At what share of N replaced by C does TiN (rock salt) attain a lattice parameter a of 4.2422 Å, to within 0.0050 Å? Calculations with LDA in CP2K are used to answer this. Within this study, a crystal can be evaluated at 0, 25, 50, 75 and 100 % only.

The initial setting is 100 %. This gives 4.2567 Å.

The first run used the extreme setting, and the value it gave is too high. Only settings on one side of the range remain, so 75 % is tried next. It gives 4.2337 Å.

The search ends without a setting that satisfies the tolerance. Between the neighbouring settings 75 % and 100 % the result passes the target of 4.2422 Å, but neither is close enough. The best available is 75 %, at 4.2337 Å. Linear interpolation places the target at about 84 %.